### VMnSbAs (P3m1) with the pressure varied to match a required density of states near the Fermi level

Task: find the pressure that gave VMnSbAs (P3m1) a density of states near the Fermi level of 0.813 states/eV per atom, to within 0.006 states/eV per atom. The calculations were done with PBEsol in GPAW. Only 0, 2, 4 and 6 GPa were open to calculation, so the answer had to be chosen from among these values.

A first run was made at 2 GPa. It gave 0.793 states/eV per atom. As the first value was too low and its trend unknown, a second run was made at 0 GPa, which gave 0.755 states/eV per atom. The direction had been wrong. A run at 6 GPa, on the other side, gave 0.859 states/eV per atom. According to a straight line through the two latest points, the target lay near 3.3 GPa. A run at 4 GPa, as close to this as possible, gave 0.824 states/eV per atom. Between 2 GPa and 4 GPa there were no further settings to try. The target, 0.813 states/eV per atom, lay between their results, and both missed it by more than the tolerance. The closest result was 0.824 states/eV per atom, from 4 GPa. A linear interpolation reached the target at about 3.3 GPa.